Which crystal has an effective electron mass of 0.350 mₑ, within 0.007 mₑ? There are 12 crystals that contain oxygen to choose from. We calculate the effective electron mass for one at a time, with PBEsol+D3 in SIESTA 5.4.2. The structures used here come from an earlier relaxation with PBEsol.

Start with what is known. Earlier calculations give the following minimum direct gaps for the candidates.

```
candidate              minimum direct gap (eV)
MgZnSiO4 (I2_12_12_1)                     3.55
Sr2SnO4 (I4/mmm)                          3.02
LiH2IO (Cmcm)                             3.80
SiGe2SnO8 (Immm)                          1.71
LuGa2InO6 (R3)                            2.49
MgZn5O6 (P31m)                            1.28
MgCdSn2O6 (R3)                            1.75
AlInO3 (R3c)                              2.44
Na2ZnSnO4 (C2/m)                          1.73
Si2CO6 (C222)                             6.08
Sn2CO6 (C222)                             1.63
LiH2BrO (Cmcm)                            4.61
```

What do earlier results tell us? For crystals that contain oxygen, the effective electron mass is mostly larger when the minimum direct gap is larger. We pick candidates with this in mind.

The search begins with MgCdSn2O6, which gives 0.218 mₑ. We are too low. A crystal with a larger minimum direct gap should help. MgZnSiO4 has 3.55 eV and gives 0.366 mₑ. By a linear estimate, the target needs a minimum direct gap of about 3.36 eV. The nearest crystal left is Sr2SnO4, with 3.02 eV. Its value is 0.348 mₑ. This crystal meets the target of 0.350 mₑ. We stop after three runs.